## Determination of the biaxial strain in the (100) plane at which NaLiTaNbO6 (C2) attains a specified strain normal to the plane

For NaLiTaNbO6 (C2), runs with SevenNet-l3i5 in SevenNet 0.13.0 were used to locate the biaxial strain in the (100) plane that gives a strain normal to the plane of -0.5 % ± 0.1 %. Results exist for the settings -2, -1, +1 and +2 % only. Intermediate settings were not computed.

Starting at -1 %, the value obtained is 0.5 %. As a crystal that is stretched in a plane usually gets thinner across it, and the value obtained so far was too high, the search continued with +1 %. The result was -0.5 %. With this result the target of -0.5 % is met within the tolerance, and the search ends.